### Which share of Cu replaced by Ag gives CuSn (NiAs type) the volume per atom I wanted

I wanted to find the share of Cu replaced by Ag at which CuSn (NiAs type) has a volume per atom of 23.172 Å³, give or take 0.200 Å³, and used r2SCAN in VASP 6.6.1 to get there. Runs are only possible at 0, 33.3, 66.7, 83.3 and 100 %, so I'll stick to those.

First I tried 0 %. That gives 18.635 Å³. A run at one limit of the range gave a value that is too low. The search can only move inward from there. Next comes 33.3 %, with a result of 20.189 Å³.

Fitting a straight line to the last two points puts the target near 97 %, so I ran the closest available setting, 100 %, and got 23.147 Å³. Since this is within the tolerance, I ended the search here.